Goal: find among 8 crystals of space group I-4m2 that contain sulfur one with an effective electron mass of 0.169 mₑ within 0.005 mₑ. Candidates are calculated one after another using PBEsol in VASP 6.6.1. Table of minimum direct gaps, one per candidate, from earlier calculations:

```
candidate	minimum direct gap (eV)
Mg7Se2S5	2.8
Mg5Se4S	2.6
MgCd2Te2S	1.1
Cd7Se2S5	0.8
Cd3Se2S	0.6
Mg5Se2S3	2.8
MgZn2SeS2	1.9
Be2Cd3Se4S	1.0
```

For crystals of space group I-4m2 that contain sulfur, earlier results link minimum direct gap and effective electron mass. A larger minimum direct gap mostly means a larger effective electron mass. The next candidate is chosen on that basis. Candidate 1 is Mg5Se4S. The calculated effective electron mass is 0.200 mₑ. The value is too high, so the search moves to a smaller minimum direct gap. MgZn2SeS2 has 1.9 eV, and its result is 0.166 mₑ. The target was 0.169 mₑ. This crystal meets it. No further candidates are needed.